At what strain along [11-20] under uniaxial stress does the volume per atom of ZnO (wurtzite) reach 12.552 Å³, within 0.007 Å³? Calculations with PBE in CP2K 2026.2 answer this question. Calculations can be run only at the settings -2, -1, 0, +1 and +2 %.

We begin at 0 %. The result is 12.483 Å³. The current value is too low. Since stretching a crystal usually gives it more volume, the setting should move accordingly. The next run uses +2 %. Its value is 12.550 Å³. With this result the target is met within the tolerance. In total the search took two runs.